# Picking out one of the crystals that contain yttrium by its degree of spin polarisation near the Fermi level

Suppose we want a crystal with a degree of spin polarisation near the Fermi level of 67 %, give or take 3 %, among 14 crystals that contain yttrium. We calculate the degree of spin polarisation near the Fermi level of the candidates one by one with PBE, using Quantum ESPRESSO.

We begin with what earlier calculations tell us: the mean nearest-neighbour distance of every candidate, shown in the table below.

```
candidate                 mean nearest-neighbour distance (Å)
YMn2Ge2C (P4/mmm)                                      2.2534
YTiO3 (R-3c)                                           2.0639
YMnBi2 (I4/mmm)                                        3.0402
YCoPb5 (P4/mmm)                                        3.0347
BaYFeCuO5 (P4mm)                                       2.0833
Y2AlCo2As (P4mm)                                       2.5923
YFe2ReSi2 (Cmmm)                                       2.4984
Y2AlFeO6 (Fm-3m)                                       2.0090
Y2TiAlO6 (Fm-3m)                                       2.0324
YVO3 (cubic perovskite)                                2.0699
YScTi2O6 (P-3m1)                                       2.0414
Y2AlRuO6 (Fm-3m)                                       2.0277
YTiO3 (P6_3/mmc)                                       2.0574
YFeO3 (cubic perovskite)                               2.0418
```

A useful guide here comes from earlier results for crystals that contain yttrium. In these, a larger mean nearest-neighbour distance is mostly found together with a lower degree of spin polarisation near the Fermi level, and we chose candidates accordingly. The calculation for YTiO3 (P6_3/mmc), the first candidate, gives 54 %. We need to bring the value up, so the next crystal should have a smaller mean nearest-neighbour distance. We pick Y2AlFeO6 (2.0090 Å) and get 100 %. The result is above the target. Following the rule of thumb, we turn to a larger mean nearest-neighbour distance and try YFeO3 (2.0418 Å), which gives 67 %. With this result the crystal meets the requirement, and the search stops.